**Screening crystals that contain hafnium for a target minimum direct gap**

The aim is to find, among 10 crystals that contain hafnium, one with a minimum direct gap of 3.7 eV within 0.1 eV. Candidates are calculated one by one using HSE06 in the unnamed code. The crystal structures were relaxed beforehand with PBE+D3(BJ).

The candidates, with their known values of mean atomic mass, are as follows.

```
candidate  structure  mean atomic mass (u)
HfSeS           C2/m                 96.51
HfTiCl8           P2                 51.00
HfPt3S8         C2/m                 85.02
Hf2SeS3         P3m1                 88.69
HfO2       CdI2 type                 70.16
Hf2Se3S         P3m1                104.33
HfSe2         Pca2_1                112.14
Hf3SeS5         P3m1                 86.08
HfSe2         P2_1/c                112.14
HfSe2      CdI2 type                112.14
```

The choice of candidate is guided by earlier results for crystals that contain hafnium: in these, the mean atomic mass and minimum direct gap mostly move in opposite directions, so a higher mean atomic mass points to a smaller minimum direct gap.

For the first candidate, HfSe2 (Pca2_1), the result is 1.9 eV.

The result lies below the target. We therefore move to a lower mean atomic mass and try Hf2SeS3 (88.69 u), which gives 2.2 eV.

Too low. The next choice is HfPt3S8, whose mean atomic mass of 85.02 u is lower, and it yields 1.8 eV.

Against the rule of thumb, HfPt3S8 takes the value further from the target. Clearly the mean atomic mass is not all that matters, and the search goes on. As the value falls short of the target, a crystal with a lower mean atomic mass is chosen next. This is HfTiCl8, at 51.00 u, and the result is 3.7 eV.

This crystal meets the target of 3.7 eV, which concludes the search after four runs.